Which of 9 crystals that contain sulfur had a minimum direct gap of 6.60 eV, within 0.10 eV? To find out, we calculated the minimum direct gap of one candidate at a time, using PBE0@PBE in GPAW 26.7.0. As a first step, done beforehand, the crystal structures had been relaxed with r2SCAN+D3(BJ). Before starting, we collected the known mean atomic mass of each candidate in a table.

| candidate | structure | mean atomic mass (u) |
|---|---|---|
| MoSnS4 | P-6m2 | 57 |
| SnS2 | Fd-3m | 61 |
| HfPtSe2S2 | P3m1 | 99 |
| Cd3Bi2S2Cl8 | C2/m | 74 |
| SnSeS | P6_3mc | 77 |
| GaIn3Te2S2 | P3m1 | 92 |
| H2S | P4_2nm | 11 |
| Sb2Te2S | Cm | 106 |
| WMoSeS3 | Cm | 76 |

We used a trend seen in earlier results for crystals that contain sulfur: those with a higher mean atomic mass mostly had a smaller minimum direct gap. This guided which candidate we picked.

1. We began with GaIn3Te2S2 and obtained a minimum direct gap of 1.68 eV.
2. The last value was too low, so we looked for a lower mean atomic mass. With 11 u, H2S fit, and it gave 6.54 eV.

That was close enough, and we had found the crystal we were after.